The question addressed here is which of 13 crystals of space group I-4m2 reaches a volume per atom of 24.3 Å³, with a tolerance of 0.6 Å³. It is answered by calculating the volume per atom with PET-MAD-S 1.6+D3(BJ) in UPET 0.3.1, candidate by candidate.

Each candidate is listed below with its previously known mean atomic mass.

| candidate | mean atomic mass (u) |
|---|---|
| Hg7Se2S5 | 123.03 |
| Zn2CdS3 | 56.56 |
| AlGa2As3 | 65.20 |
| In5SbAs4 | 99.55 |
| Al3Ga2As5 | 59.50 |
| ScAl2InN4 | 33.72 |
| ZnHg4S5 | 102.80 |
| Ti3Pt3SiGe2 | 100.24 |
| Ga3In2As5 | 81.34 |
| Au2BrCl | 127.32 |
| GaIn2As2P | 80.03 |
| Al2BAsP2 | 33.61 |
| Si4GeC5 | 24.50 |

In earlier results for crystals of space group I-4m2, those with a higher mean atomic mass have, for the most part, a larger volume per atom. The selection of candidates takes this into account.

The search begins with Hg7Se2S5, for which the calculated volume per atom is 26.7 Å³. That is too high, so the next candidate has a lower mean atomic mass: ZnHg4S5, at 102.80 u. It gives 24.3 Å³. This is close enough to the target of 24.3 Å³, and the search concludes with this crystal after two runs.